At which shear strain between [100] and [001] does the minimum direct gap of ScInN2 (P4/mmm) come to 0.671 eV, within 0.009 eV? This is answered with PBEsol in SIESTA. Runs are available only at 0, +1.12, +2.25 and +3.38 %.

A first run is made at +3.38 %. The result is 0.600 eV. Too low a result at the end of the range leaves only one direction open. The first run gave such a result. The next run therefore uses +1.12 %. It yields 0.694 eV.

Between +1.12 % and +3.38 %, the value passes the target. So +2.25 % is tried next. It gives 0.651 eV. Between +1.12 % and +2.25 % there is no further setting. The target of 0.671 eV falls between their results, but neither lies within the tolerance. So the search stops here. The closer one is +2.25 %, giving 0.651 eV. A linear estimate places the target at about +1.7 %.

The following table gives every run in this section, in the order in which it was carried out.

```
strain (%)  minimum direct gap (eV)
3.38                          0.600
1.12                          0.694
2.25                          0.651
```